To identify which of 12 crystals of space group P-31m that contain oxygen had a lattice parameter a of 5.28 Å within 0.03 Å, the candidates were calculated individually with MACE-MPA-0 in MACE 0.3.16. The table below gives the known mean atomic mass of each candidate.

| candidate | mean atomic mass (u) |
|---|---|
| Al5InAg6O12 | 45 |
| CdSb2O6 | 50 |
| SrBi2O6 | 67 |
| LiGaPb2O6 | 59 |
| LiScPb2O6 | 56 |
| AlGa2In3Cu6O12 | 45 |
| SrAs2O6 | 37 |
| HgAs2O6 | 50 |
| Zr4Al2CO | 56 |
| ScGaCu2O4 | 38 |
| SrSb2O6 | 47 |
| Ti6NO2 | 37 |

Earlier work on crystals of space group P-31m that contain oxygen had shown a general tendency for a higher mean atomic mass to accompany a larger lattice parameter a, and the search followed this tendency.

The first candidate was SrAs2O6, whose lattice parameter a came out as 4.95 Å.

As the value fell short of the target, the next candidate was CdSb2O6, whose mean atomic mass was higher at 50 u. The result was 5.30 Å.

This crystal satisfied the requirement of 5.28 Å, and the search closed after two runs.